# Picking a crystal by change in volume per atom from sulfur-doped crystals

I look among 11 sulfur-doped crystals for one with a change in volume per atom of 3.7 %, to within 0.2 %. Each candidate is calculated in turn with PBE in VASP 6.6.1.

Table of distance to the site's neighbours for the candidates, taken from earlier calculations:

| candidate | crystal structure | defect | mean distance to neighbours (Å) |
|---|---|---|---|
| CdAgSb | half-Heusler | S-doped, cell of 24 atoms | 2.81 |
| YSc4InN6 | C2 | S-doped, cell of 36 atoms | 2.51 |
| GaInP2 | R3m | S-doped, cell of 28 atoms | 2.59 |
| GaAlN2 | P-4m2 | S-doped, cell of 32 atoms | 2.30 |
| CsCl | rock salt | S-doped, cell of 32 atoms | 3.57 |
| B6P | R-3m | S-doped, cell of 28 atoms | 1.89 |
| Pd3PtTe4Se4 | P3m1 | S-doped, cell of 36 atoms | 2.51 |
| AlGa2N3 | P3m1 | S-doped, cell of 24 atoms | 2.30 |
| Mg2ZnO3 | P-3m1 | S-doped, cell of 54 atoms | 2.33 |
| GaInAs2 | P-4m2 | S-doped, cell of 32 atoms | 2.61 |
| Ti4CN3 | P4/mmm | S-doped, cell of 32 atoms | 2.34 |

My choice follows earlier results for sulfur-doped crystals, in which a larger distance to the site's neighbours mostly came with a smaller change in volume per atom.

1. The first crystal I calculate is S-doped GaInP2, with a change in volume per atom of 1.2 %.
2. Too low, so next a crystal with a smaller distance to the site's neighbours: S-doped GaAlN2, at 2.30 Å. It gives 4.5 %.
3. The linear estimate from the last two results is a distance to the site's neighbours of roughly 2.37 Å. The closest remaining candidate is S-doped Ti4CN3, at 2.34 Å. Result: 3.7 %.

This is the crystal sought. Search finished after three runs.